Calculations at the r2SCAN level in VASP 6.6.1 are used here to find at which pressure the lattice parameter a of MgAlGaO4 (R3m) equals 3.1166 Å, within 0.0030 Å. At present, the calculations can be carried out at 0, 3, 6 and 9 GPa only.

A first run at 0 GPa comes out at 3.1379 Å. So far the result is too high. It is known that pressure usually shortens the lattice parameters. Following this, the search moves to 6 GPa and obtains 3.1108 Å. The target lies between the results at 0 GPa and 6 GPa, so the next run is at 3 GPa, in between. It gives 3.1239 Å. No available setting gives a result within the tolerance. The target 3.1166 Å falls between the results for 3 GPa and 6 GPa, two neighbours, and 6 GPa comes closest at 3.1108 Å. Interpolating in a straight line gives about 4.7 GPa.

For reference, all runs carried out so far are collected here in the order they were made.

| pressure (GPa) | a (Å) |
|---|---|
| 0 | 3.1379 |
| 6 | 3.1108 |
| 3 | 3.1239 |